## ScInSiGeO7 (P1): solving for the biaxial strain in the (001) plane that yields a given in-plane stress

This search looks for the biaxial strain in the (001) plane that brings the in-plane stress of ScInSiGeO7 (P1) to 4.31 GPa within 0.50 GPa, using SevenNet 0.13.0 with SevenNet-0. The settings available for a run are -2.4, -1.2, +1.2 and +2.4 %, and nothing in between.

To begin, we calculate at -1.2 %. The result is -2.41 GPa. The result so far is too low. Since more stretching needs more tensile stress, the next run moves to +2.4 %, which gives 4.33 GPa. This is within the tolerance of the target, so the search stops here. An interpolation between the calculated points puts exactly 4.31 GPa at around +2.39 %.